Finding the share of C replaced by N that gives HfC (rock salt) the wanted density of states near the Fermi level

We looked for the share of C replaced by N at which the density of states near the Fermi level of HfC (rock salt) comes to 0.171 states/eV per atom, give or take 0.008 states/eV per atom. All runs were done with PBEsol in VASP. Runs exist for 0, 25, 50, 75 and 100 % and for no other settings.

Starting at 75 %, we get 0.252 states/eV per atom.

The target is lower than that, but one point isn't enough to know which way to go. A run at 50 % gives 0.220 states/eV per atom.

The last two points, joined by a straight line, hit the target at about 12 %. At 0 %, the nearest setting on offer, the result is 0.145 states/eV per atom.

A straight line through the last two runs reaches the target at about 17 %. The nearest available setting is 25 %, which gives 0.176 states/eV per atom.

That counts as a match for the target, and the search ends here after four runs.